## Matching a chosen band gap within a set of crystals that contain germanium

Goal of this workflow: among 11 crystals that contain germanium, find one whose band gap is within 0.1 eV of 2.8 eV. The candidates are calculated one at a time in GPAW at the PBE+D3 level. The structures used here were relaxed beforehand with PBEsol. For every candidate the mean atomic mass is known in advance, as shown here.

```
candidate,structure,mean atomic mass (u)
Cu2GeSe3,Imm2,73
Si3GeO8,C2,24
Be2Ge,antifluorite,30
GeSn3O8,C2/m,46
Ga2SiGeO7,Cm,32
AlCu6Ge,Pmm2,60
SiGePb2O8,P3,54
MgZnGeSnO6,R3,38
SiGeSnO6,P2,35
SnGeSiC,P3m1,58
GeTe2O6,P2_1/c,47
```

Previous results for crystals that contain germanium show band gap mostly decreasing as mean atomic mass increases, so the candidates are chosen with that in mind.

1. First up is SnGeSiC. The calculation gives a band gap of 0.0 eV.
2. That is too low, so we move to a crystal with a lower mean atomic mass: Ga2SiGeO7, at 32 u. It gives 2.8 eV.

That matches 2.8 eV within the tolerance, so this crystal is the one, found after two runs.